Which of 11 crystals of space group P-6m2 has a maximum zone-centre phonon frequency without LO shift of 257.6 cm⁻¹, within 10.0 cm⁻¹? We calculate the maximum zone-centre phonon frequency without LO shift one candidate at a time with PET-MAD-S 1.6 in UPET 0.3.1.

Each candidate's mean atomic mass, known in advance, is given in the table.

```
candidate  mean atomic mass (u)
TaW2CN2                    98.1
HfGaN2F                    59.0
BaAlSi                     64.1
HfGaAs2F                   83.4
Li4InGe                    35.9
NaNbSeS                    56.7
HfGaP2F                    65.8
Al3Hg                      70.4
KBa6Sc                    113.5
Lu4AsPSe3                 115.9
SnPbP2                     97.0
```

For crystals of space group P-6m2, a lower maximum zone-centre phonon frequency without LO shift has mostly been found together with a higher mean atomic mass, and the selection relies on this. The first candidate is HfGaP2F, with a maximum zone-centre phonon frequency without LO shift of 423.9 cm⁻¹. Too high: the next candidate needs a higher mean atomic mass. HfGaAs2F, at 83.4 u, yields 298.3 cm⁻¹. Drawing a straight line through the last two results suggests a mean atomic mass near 89.1 u. The nearest remaining candidate is SnPbP2 (97.0 u), giving 257.7 cm⁻¹. With the target of 257.6 cm⁻¹ met, this crystal is the one sought, found after three runs.